Let's find the biaxial strain in the (0001) plane at which the isotopically pure lattice thermal conductivity at 300 K of Si3Ge (P3m1) hits 66 W/(m K), within 1 W/(m K). We use UPET 0.3.1 with PET-OMat-S for each run. The settings we can run are -1.6, -0.8, 0, +0.8 and +1.6 %, and those are the only ones available to us.

Starting at 0 %, we get 73 W/(m K).

The value is above the target, and one point doesn't show us the direction. A second run at +1.6 % gives 66 W/(m K).

This is close enough to 66 W/(m K), and we can stop after two runs.